Adjusting biaxial strain in the (001) plane to reach a chosen strain normal to the plane in Zr2Ni (I4/mcm)

This search looks for the biaxial strain in the (001) plane at which Zr2Ni (I4/mcm) reaches a strain normal to the plane of 2.1 %, within 0.2 %. I ran the calculations with EAM in LAMMPS 22 Jul 2025. In this setup, runs are possible only at -1.6, -0.8, +0.8 and +1.6 %.

I began with a run at +1.6 %, which gave -1.8 %. So far the result is too low. It is known that a crystal that is stretched in a plane usually gets thinner across it. On that basis I continued with -0.8 %, which gave 1.0 %. A straight line through the last two runs reaches the target at about -1.74 %. The nearest available setting is -1.6 %, which gave 2.1 %. The result lies within the tolerance of the target, so no further runs are needed.